**Tuning the density of Se2C (rutile) by pressure**

The aim is to find the pressure that brings the density of Se2C (rutile) to 3.680 g/cm³, to within 0.060 g/cm³. Calculations use SCAN+rVV10 in VASP 6.6.1. Any run has to use one of 0, 1.5, 3, 4.5 and 6 GPa.

At 0 GPa, the first result is 3.127 g/cm³. It is known that pressure raises the density. As the current value is too low, the search moves to 1.5 GPa and obtains 3.646 g/cm³. Since this falls within the tolerance, no further run is needed.